Calculations with PBE, run in GPAW, are used to find the pressure at which Ge3Sn4 (C2/m) has a lattice parameter a of 13.065 Å to within 0.030 Å. Runs can be performed only at 0, 4, 6 and 8 GPa.

A first run at 4 GPa yields 13.127 Å. Because pressure usually shortens the lattice parameters, a value that is too high points towards 6 GPa. That setting yields 12.957 Å. The target of 13.065 Å sits between the results for 4 GPa and 6 GPa, two neighbouring settings, and neither is close enough. 4 GPa gives the nearer value, 13.127 Å. A linear fit between the two suggests about 4.7 GPa.